How biaxial strain in the (0001) plane controls the band gap of AlInSbP (R3m)

The task: find the biaxial strain in the (0001) plane at which the band gap of AlInSbP (R3m) comes to 0.50 eV, within 0.01 eV. The runs use r2SCAN+D3(BJ) in VASP. The choice of settings is fixed. Calculations can be done at -2, -1, 0, +1 and +2 %, and at no other values.

At 0 %, the first run gives 0.57 eV. Above target. To learn which way to move, a second run is made at -2 %. It gives 0.68 eV. Draw a straight line through the last two results. It hits the target at about +1.3 %. We run the nearest setting, +1 %, and get 0.50 eV. Close enough. The target of 0.50 eV is reached, and the search ends after three runs.